**Finding the strain along [110] under uniaxial stress that gives Dy2Hf2O7 (Fd-3m) the wanted volume per atom**

The task is to find the strain along [110] under uniaxial stress at which the volume per atom of Dy2Hf2O7 (Fd-3m) reaches 12.821 Å³, within 0.004 Å³. We answer this with PBEsol calculations in VASP 6.6.1. You can pick from 0, +0.5, +1 and +1.5 %, and no other settings are possible for the runs.

Starting at 0 %, we obtain 12.791 Å³. It helps to remember that stretching a crystal usually gives it more volume. Our value is too low, so +1 % is the next setting on the right side, and it gives 12.834 Å³. The linear estimate from the last two runs is about +0.70 %. At +0.5 %, the nearest available setting, we get 12.822 Å³. That falls within the tolerance, so the search is finished.